Crystals that contain oxygen screened by minimum direct gap

Calculations with GLLB-SC in GPAW 26.7.0 were made for one candidate after another, to find among 11 crystals that contain oxygen one with a minimum direct gap of 5.010 eV within 0.200 eV. Structural relaxation had been carried out earlier with a different method, r2SCAN.

The table below gave the known mean atomic mass of each candidate.

| candidate | structure | mean atomic mass (u) |
|---|---|---|
| KCaCO3F | P-6m2 | 23 |
| SnSiO4 | Pmmm | 35 |
| NbSbO4 | P2_1/c | 46 |
| Zr2HfTiO8 | I-42m | 45 |
| Na2Zn2O3 | P4_32_12 | 32 |
| ZrSi2GeO8 | P3 | 29 |
| TaVO5 | Cmcm | 45 |
| TaAgO3 | Fd-3m | 67 |
| CaO2 | I4/mmm | 24 |
| Sr2SnO4 | I4/mmm | 51 |
| Si3GeO8 | Pmmm | 24 |

Among crystals that contain oxygen, a higher mean atomic mass had mostly gone with a smaller minimum direct gap in earlier results, and the candidates were chosen accordingly. First, KCaCO3F was calculated, giving 8.744 eV. Since the value was above the target, the search moved to a higher mean atomic mass with Sr2SnO4, at 51 u, which gave 5.839 eV. A result that high called for a higher mean atomic mass. The next candidate, TaAgO3, with a mean atomic mass of 67 u, gave 3.152 eV. The search was stopped at this point. Judged by the results and by the rule behind the search, the crystal sought should have had a mean atomic mass from 51 u to 67 u. None of the untried candidates lay within these bounds. The closest value recorded, 5.839 eV, belonged to Sr2SnO4.